The task is to pick, from 14 crystals of space group P3m1, the one whose transverse speed of sound is 2.462 km/s within 0.090 km/s. We work through the candidates one by one, using PET-OMat-S in UPET 0.3.1.

The following table collects the mean nearest-neighbour distance of each candidate from earlier calculations.

```
candidate   mean nearest-neighbour distance (Å)
LaZnAuBi2                                 2.880
Mg2HgAs2                                  2.752
Hf2NbCN2                                  2.233
CoNi2W2Si4                                2.362
Mn2Fe3Co                                  2.407
Al2InP3                                   2.406
HfTi2W3N6                                 2.179
Mg2HgTe2S                                 2.661
TiCuAg2                                   2.738
WMoSi2C4                                  1.932
GeSn2Pb3                                  2.842
Ga3InAs4                                  2.517
CoCuPdSn                                  2.466
ZrHf2MoN4                                 2.252
```

Earlier results tell us something helpful about crystals of space group P3m1: those with a larger mean nearest-neighbour distance mostly have a lower transverse speed of sound. We let this guide the search.

The first candidate is GeSn2Pb3, and its transverse speed of sound comes out as 1.267 km/s. We are below the target, so we go to Ga3InAs4, whose mean nearest-neighbour distance of 2.517 Å is smaller. This gives 2.510 km/s. This lies within the tolerance, so the search ends with this crystal.